This memo records a search for the thickness of a film with (0001) faces at which In3Ni2 (P-3m1) reaches a mean nearest-neighbour distance of 2.666 Å, give or take 0.002 Å. All runs use MACE-MPA-0 in MACE 0.3.16. I can run the calculation at 5.3, 10.6, 15.9 and 21.1 Å and at no other setting.

At 15.9 Å the result is 2.673 Å.

The value is above the target. With only one point I cannot tell which way to move, so I ran a second calculation at 21.1 Å, which gives 2.667 Å.

This is close enough to the target of 2.666 Å, and the search ends after two runs.